This search looks for an effective hole mass of 0.35 mₑ, within 0.06 mₑ, among 10 crystals of 5 elements, calculating one candidate at a time with r2SCAN in VASP 6.6.1.

Earlier calculations provide these minimum direct gaps for the candidates:

```
candidate             minimum direct gap (eV)
ScAlCdTe2S2 (C2)                        2.156
MgZnGa2In2O8 (Pm)                       2.218
KLaZrHfO6 (I-4)                         4.385
BaCaScNbO6 (R3)                         3.728
MgZn2CdTe2Se2 (Cmm2)                    1.440
ZrHfSiGeO8 (P-1)                        2.051
LiZrTiBiO6 (Cm)                         3.500
Zn2CdHgTe2Se2 (Cmm2)                    0.568
LaLuScAlO6 (R3)                         4.419
Ag2HgSiTe3S (Cm)                        0.634
```

Earlier results for crystals of 5 elements show that a larger minimum direct gap mostly goes with a larger effective hole mass. This guides the choice.

1. For LaLuScAlO6, the first candidate, the effective hole mass comes out as 1.44 mₑ.
2. Above the target. Next is ScAlCdTe2S2, whose minimum direct gap is smaller at 2.156 eV, giving 0.81 mₑ.
3. A smaller minimum direct gap should lower the result, so MgZn2CdTe2Se2 (1.440 eV) follows and gives 0.31 mₑ.

This is the crystal the search was looking for.